Screening films with (110) faces that contain iodine for a target value of band gap

The question here is which of 11 films with (110) faces that contain iodine has a band gap of 2.78 eV, within 0.10 eV. The band gap is calculated with PBE in VASP 6.6.1, for one candidate at a time.

As a starting point, the following table lists the mean nearest-neighbour distance for each candidate, as known from earlier calculations.

```
candidate        crystal structure                     film  mean nearest-neighbour distance (Å)
CsI(110)                         –  10 Å, Cs at the surface                               4.0015
TlI(110)                 rock salt                   10.1 Å                               3.3663
NaAlAsI(110)                  Fmmm                    5.9 Å                               2.6218
CsTl2I3(110)                     –  10 Å, Tl at the surface                               3.7620
CsRb2I3(110)                     –  10 Å, Rb at the surface                               3.9080
CsK2I3(110)                      –   10 Å, K at the surface                               3.8278
Cs2SnI4Br2(110)               Imm2                   13.7 Å                               3.0528
KI(110)                  CsCl type                    9.2 Å                               3.7091
LiI(110)                 rock salt                    4.3 Å                               2.6915
KTlI2(110)                  P4/mmm                    6.1 Å                               3.4972
Cs2PtI2Br4(110)                  –    8 Å, I at the surface                               2.8242
```

For films with (110) faces that contain iodine, earlier results suggest a simple guide: a larger mean nearest-neighbour distance usually comes with a larger band gap. The choice of candidates follows this rule.

For the first candidate, KI(110), the band gap is found to be 2.97 eV. To bring the result down, a crystal with a smaller mean nearest-neighbour distance is chosen, namely KTlI2(110) at 3.4972 Å, and it yields 2.77 eV. That agrees with 2.78 eV within the tolerance, so this crystal is the one we were looking for.